### Finding the strain along [11-20] under uniaxial stress at which Sb2TeSe2 (R-3m) reaches a given transverse strain

Consider Sb2TeSe2 (R-3m). Calculations with LDA in VASP 6.6.1 are used to find the strain along [11-20] under uniaxial stress at which its transverse strain equals 0.3 %, to within 0.1 %. We are restricted to the settings -2, -1, +1 and +2 %, and no other runs can be performed.

A first calculation at +1 % yields −0.3 %. At this stage the value is too low. It is known that a crystal that is stretched in one direction usually shrinks across it, and so the setting −2 % should bring the value closer to the target. The run gives 0.7 %. If the last two results are joined by a straight line, the target falls at about −0.8 %. We calculate at −1 %, the available setting nearest to it, and get 0.3 %. The result is within the tolerance of the target, so we stop here, having made three runs.